## Screening crystals that contain hafnium for a target effective electron mass

The goal is a crystal with an effective electron mass of 0.526 mₑ, within 0.010 mₑ, from a pool of 10 crystals that contain hafnium. Calculations with PBE, run in VASP, check the candidates one by one.

Each candidate's band gap has been calculated before. The values are as follows.

| candidate | structure | band gap (eV) |
|---|---|---|
| Y3ScZrHfO10 | Cm | 4.415 |
| Lu2Hf2O7 | Fd-3m | 2.694 |
| MgScHfIn5O12 | C2 | 1.574 |
| Cs4HfSnI12 | R-3m | 0.626 |
| HfGeO3 | Amm2 | 2.524 |
| HfO2 | P4_2/nmc | 4.683 |
| HfGeSn2O8 | Cmm2 | 1.530 |
| CsYHf2O6 | P4/mmm | 2.924 |
| Hf3SnO8 | P4/mmm | 1.639 |
| HfCdO3 | C2/m | 2.410 |

Among crystals that contain hafnium, a larger band gap has mostly gone with a larger effective electron mass in earlier results, and the search uses this to pick candidates. The first candidate is Cs4HfSnI12, with an effective electron mass of 0.443 mₑ. Since the result is too low, the search turns to MgScHfIn5O12, whose band gap is larger at 1.574 eV. Its result is 0.319 mₑ. Here the rule of thumb fails: MgScHfIn5O12 takes the result away from the target. Clearly the band gap is not the whole story, and the search goes on. Since the result is too low, the search turns to Lu2Hf2O7, whose band gap is larger at 2.694 eV. Its result is 0.522 mₑ. That is close enough to the target to end the search, after three runs, with this crystal.